**Searching among crystals that contain aluminium for a target effective hole mass**

Among 11 crystals that contain aluminium, we look for one with an effective hole mass of 0.292 mₑ, within 0.030 mₑ. Each candidate is calculated in turn, using PBEsol in VASP.

Earlier calculations give the following values of minimum direct gap for the candidates.

| candidate | structure | minimum direct gap (eV) |
|---|---|---|
| ScAl2InO6 | P2_1/c | 2.556 |
| AlInCdTe2S2 | C2 | 1.098 |
| Al4AsP3 | P3m1 | 1.935 |
| Al3Ga4SbAs6 | I-4m2 | 0.671 |
| YAl2InN4 | R3m | 1.837 |
| AlB2N3 | Cmc2_1 | 4.761 |
| YAl4N5 | I4/m | 2.562 |
| BeAl2C2 | P-3m1 | 2.902 |
| Al5GaSb3As3 | Pm | 0.505 |
| Al5In3P8 | Cm | 1.501 |
| LuYAl2O6 | R32 | 5.321 |

We choose with a rule drawn from earlier results for crystals that contain aluminium: a larger minimum direct gap mostly means a larger effective hole mass.

We start with LuYAl2O6, whose effective hole mass comes out as 0.876 mₑ.

To bring the value down, we pick BeAl2C2, whose minimum direct gap of 2.902 eV is smaller. This yields 0.511 mₑ.

From a straight line through the last two results, the target should lie at a minimum direct gap of about 1.451 eV. Among the remaining crystals, Al5In3P8 is closest with 1.501 eV. Its result is 0.288 mₑ.

This is the crystal we were looking for, and the search ends here.